Target: a maximum zone-centre phonon frequency without LO shift of 456.8 cm⁻¹ for CdZnS2 (P-4m2), within 0.4 cm⁻¹. Setting to vary: strain along [100] under uniaxial stress. Each value is calculated with Stillinger-Weber in LAMMPS 22 Jul 2025. The available settings are -4.5, -3, -1.5 and 0 %. No other values can be run.

At 0 %, the first run gives 449.9 cm⁻¹.

As the first run was made at an end of the range and fell short, there is just one direction left to explore. Trying −1.5 % gives 453.8 cm⁻¹.

From the last two runs, a linear estimate gives about −2.7 %. The closest setting we can use is −3 %. This gives 456.8 cm⁻¹.

The result lies within the tolerance, so the search is over.